# Target maximum zone-centre phonon frequency without LO shift: a search over crystals that contain thallium

Target: a maximum zone-centre phonon frequency without LO shift of 110 cm⁻¹, within 20 cm⁻¹. Candidates: 14 crystals that contain thallium. Each is calculated with SevenNet-0 in SevenNet 0.13.0, one at a time. We already have the mean atomic mass for every candidate, as follows.

```
candidate          structure  mean atomic mass (u)
Zr3Tl                  Pm-3n                119.51
KTlSnF6                 P3m1                 52.91
TlPbBr3                 Pnma                130.26
Y3ZnTlP4               P-43m                 73.37
CsTlF3      cubic perovskite                 78.86
Ca2TaTlO6             P4/mmm                 56.15
GaTlTeS                 Fmmm                108.44
Tl2SnPbF6             P4/mmm                 84.87
RbTlSnF6                P3m1                 58.06
In3TlSb4                P3m1                129.49
Ba4TlCdSn2              R-3m                137.94
Ba2TlReO6              Fm-3m                 76.12
CsTlBr3     cubic perovskite                115.40
In3TlAs4                P3m1                106.07
```

The choice is guided by earlier results for crystals that contain thallium. In these, the maximum zone-centre phonon frequency without LO shift is mostly lower where the mean atomic mass is higher. Tl2SnPbF6 is calculated first. The maximum zone-centre phonon frequency without LO shift is 368 cm⁻¹. Too high. Next is Zr3Tl, whose mean atomic mass is higher at 119.51 u. The result is 172 cm⁻¹. From a straight line through the last two points, the target lies near a mean atomic mass of 130.47 u. We take TlPbBr3, at 130.26 u, and get 110 cm⁻¹. This meets the target of 110 cm⁻¹. The search ends here.